# Searching among point defects in crystals that contain tellurium for a target substitution energy

Among 10 point defects in crystals that contain tellurium, we look for a substitution energy of 0.752 eV, within 0.060 eV. The substitution energy of each candidate is calculated in turn, with PBE+D3(BJ) in CP2K.

The following table gives the change in volume per atom for each candidate, as obtained in earlier calculations.

```
candidate   crystal structure                      defect  change in volume (%)
AlCuTe2                 I-42d  Cd-doped, cell of 32 atoms                 1.057
Hg2TeS                   P3m1  Cd-doped, cell of 36 atoms                -0.129
Sb4Te5Se                 R-3m  Pb-doped, cell of 30 atoms                 0.307
BiSb3Te5S                 R3m  As-doped, cell of 40 atoms                -1.385
Te                     P3_121  Sb-doped, cell of 27 atoms                -0.607
ZnCd2HgTe4                I-4  Ga-doped, cell of 32 atoms                -0.053
Cd4TeSe2S                P3m1  In-doped, cell of 32 atoms                 1.161
In2BiSbTe6                 Cm  Pb-doped, cell of 30 atoms                 0.423
Zn2HgTe2Se              I-4m2  Li-doped, cell of 30 atoms                -2.048
Cd2TeSe                  P3m1   S-doped, cell of 36 atoms                -0.685
```

The search is guided by a trend seen in earlier results for point defects in crystals that contain tellurium, where a larger change in volume per atom mostly goes with a higher substitution energy.

1. We start with Cd-doped AlCuTe2. Its substitution energy is 0.509 eV.
2. To bring the result up, we pick a crystal with a larger change in volume per atom, namely In-doped Cd4TeSe2S at 1.161 %. The calculation gives 0.734 eV.

This crystal meets the target of 0.752 eV within the tolerance, so it is the one we were looking for. The search took two runs.